## Which share of Pd replaced by Ni gives FeCoPd (P3m1) the density I want

I wanted the share of Pd replaced by Ni at which FeCoPd (P3m1) has a density of 8.58 g/cm³, to within 0.05 g/cm³. To find it, I ran EAM in LAMMPS. The only settings available for runs are 0, 33.3, 66.7 and 100 %.

I started at 0 %, which gives 9.64 g/cm³. The next run uses 66.7 % and gives 8.96 g/cm³. I chose it because the first run, made at the extreme setting, gave a result that was too high, so only settings on one side were left.

Right direction, not far enough yet. Next is 100 %, giving 8.60 g/cm³. The target of 8.58 g/cm³ is met within the tolerance, and the search stops.